**Screening crystals that contain scandium for a target mean nearest-neighbour distance**

Which of 13 crystals that contain scandium has a mean nearest-neighbour distance of 2.112 Å, within 0.030 Å? The mean nearest-neighbour distance is calculated for one candidate at a time with PBEsol in VASP 6.6.1. The following table lists the known mean atomic mass of every candidate.

| candidate | mean atomic mass (u) |
|---|---|
| Sc2O3 (Ia-3) | 27.58 |
| YSc2N3 (P4/mmm) | 36.81 |
| La2ScBiO6 (R3) | 62.77 |
| ScZn2Al3O8 (Cm) | 27.48 |
| Sc3InN4 (C2/m) | 38.21 |
| YSc3GaN5 (Cm) | 36.35 |
| Sc2Ga3Sb5 (Imm2) | 90.79 |
| Sc2Al3Ga2N7 (Cm) | 29.17 |
| ScAuSi (half-Heusler) | 90.00 |
| ScAlInN3 (P2_1) | 38.13 |
| Sc4Ga3N7 (Cm) | 34.79 |
| Y2ScIn5N8 (Pm) | 56.81 |
| Mg6ScAl2GaO12 (Pm) | 23.02 |

Among crystals that contain scandium, a higher mean atomic mass has mostly gone with a larger mean nearest-neighbour distance in earlier results, and the search uses this as a guide.

For Sc2Al3Ga2N7, the first candidate, the result is 2.030 Å.

For YSc2N3, chosen for its higher mean atomic mass of 36.81 u after a result that was too low, the calculation gives 2.249 Å.

According to a straight line through the last two results, the target corresponds to a mean atomic mass near 32.03 u. Sc4Ga3N7, whose mean atomic mass of 34.79 u is closest among those left, yields 2.119 Å.

That is close enough to 2.112 Å, so the search stops after three runs.